Among 14 films that contain manganese, we seek a crystal whose net spin moment per atom equals 1.43 μB to within 0.06 μB. Candidates are calculated one after the other with PBE, using SIESTA. Structural relaxation preceded the calculations and was carried out with PBEsol.

Values of the density of states near the Fermi level are available for every candidate from prior calculations. They are given in the table.

```json
[
  {"candidate": "Mn2NiAuSb2(11-20)", "crystal structure": "R3m", "film": "6.4 Å", "DOS within 0.2 eV of the Fermi level (states/eV per atom)": 0.5},
  {"candidate": "MnMo(010)", "crystal structure": "Cmmm", "film": "12.7 Å", "DOS within 0.2 eV of the Fermi level (states/eV per atom)": 1.1},
  {"candidate": "MnFeCo2(010)", "crystal structure": "–", "film": "8 Å, Mn at the surface", "DOS within 0.2 eV of the Fermi level (states/eV per atom)": 0.9},
  {"candidate": "MnCu2Sn(100)", "crystal structure": "Ama2", "film": "8.5 Å", "DOS within 0.2 eV of the Fermi level (states/eV per atom)": 0.7},
  {"candidate": "Ba3Mn6Sb2P4(101)", "crystal structure": "–", "film": "11 Å, Sb at the surface", "DOS within 0.2 eV of the Fermi level (states/eV per atom)": 0.7},
  {"candidate": "Mn2ZnAl(110)", "crystal structure": "P4/mmm", "film": "7.7 Å", "DOS within 0.2 eV of the Fermi level (states/eV per atom)": 0.8},
  {"candidate": "Mn3Sn(0001)", "crystal structure": "P6_3/mmc", "film": "6.4 Å", "DOS within 0.2 eV of the Fermi level (states/eV per atom)": 1.2},
  {"candidate": "MnFe2(001)", "crystal structure": "Fmmm", "film": "5.9 Å", "DOS within 0.2 eV of the Fermi level (states/eV per atom)": 1.3},
  {"candidate": "ScMnNi2P2(010)", "crystal structure": "Pmc2_1", "film": "20.6 Å", "DOS within 0.2 eV of the Fermi level (states/eV per atom)": 0.6},
  {"candidate": "YMnSi(100)", "crystal structure": "P4/nmm", "film": "9.7 Å", "DOS within 0.2 eV of the Fermi level (states/eV per atom)": 0.8},
  {"candidate": "MnFeNi2(100)", "crystal structure": "I-4m2", "film": "3.5 Å", "DOS within 0.2 eV of the Fermi level (states/eV per atom)": 1.2},
  {"candidate": "MnAlGe(001)", "crystal structure": "P4/nmm", "film": "17.5 Å", "DOS within 0.2 eV of the Fermi level (states/eV per atom)": 0.5},
  {"candidate": "MnCoNiPt(110)", "crystal structure": "Pmm2", "film": "4.3 Å", "DOS within 0.2 eV of the Fermi level (states/eV per atom)": 1.2},
  {"candidate": "MnGe(001)", "crystal structure": "P2_13", "film": "9.4 Å", "DOS within 0.2 eV of the Fermi level (states/eV per atom)": 0.7}
]
```

Earlier results for films that contain manganese show that those with a higher density of states near the Fermi level mostly have a larger net spin moment per atom. This guides the choice of the next candidate.

1. Starting with MnGe(001), one obtains 1.07 μB.
2. This is too low, so a crystal with a higher density of states near the Fermi level is taken next: MnFeCo2(010), with a density of states near the Fermi level of 0.9 states/eV per atom. It gives 2.32 μB.
3. The result exceeds the target. The next candidate is therefore Mn2ZnAl(110), whose density of states near the Fermi level is lower at 0.8 states/eV per atom. Its result is 1.39 μB.

With this result the search among the crystals is complete, after three runs.